This memo tracks a search: for Ba3HfTi2O9 (P4mm), what strain along [001] under uniaxial stress brings the minimum direct gap to 1.926 eV within 0.005 eV? Each run uses PBE in CP2K. The choice is restricted to the settings we can actually run, which are -3, -2, -1 and 0 %.

We start at 0 % and get 2.072 eV.

Too high at the very first setting, which was already at the edge of the range. So the search can only continue on one side, and -1 % is the next stop. It returns 1.998 eV.

The straight line through the two most recent runs hits the target around -2.0 %. At -2 %, the nearest available setting, we get 1.929 eV.

This one is within tolerance. -2 % gives 1.929 eV against a target of 1.926 eV, found in three runs.

To keep things easy to follow, all runs so far are collected below in the order they were done.

```
strain (%)  minimum direct gap (eV)
0                             2.072
-1                            1.998
-2                            1.929
```